### Screening crystals of space group P6_3mc that contain tin by formation energy

Among 12 crystals of space group P6_3mc that contain tin, we look for one with a formation energy of -0.626 eV/atom, to within 0.050 eV/atom. Each candidate is calculated in turn, with PET-OMat-S in UPET 0.3.1. Earlier calculations give us the mean nearest-neighbour distance of every candidate, listed below.

| candidate | mean nearest-neighbour distance (Å) |
|---|---|
| SiSn3 | 2.69 |
| GdCuSn | 2.80 |
| Ge3Sn | 2.56 |
| AgSnN | 2.37 |
| KSnAs | 2.95 |
| GeSn2C | 2.35 |
| ZnSnTe2 | 2.78 |
| Si2SnC3 | 1.93 |
| SnC | 2.20 |
| GeSn3C2 | 2.29 |
| LaAuSn | 2.97 |
| HfCuSn | 2.71 |

The choice is guided by earlier results for crystals of space group P6_3mc that contain tin, in which those with a larger mean nearest-neighbour distance mostly have a lower formation energy.

The first candidate is GeSn2C, and its formation energy comes out as 0.640 eV/atom.

Above the target, so we choose LaAuSn, whose mean nearest-neighbour distance of 2.97 Å is larger, and obtain -0.884 eV/atom.

A straight line through the last two results puts the target at a mean nearest-neighbour distance of about 2.87 Å. Of those left, GdCuSn comes nearest (2.80 Å), and it gives -0.608 eV/atom.

So this is the crystal we wanted, and the search ends here.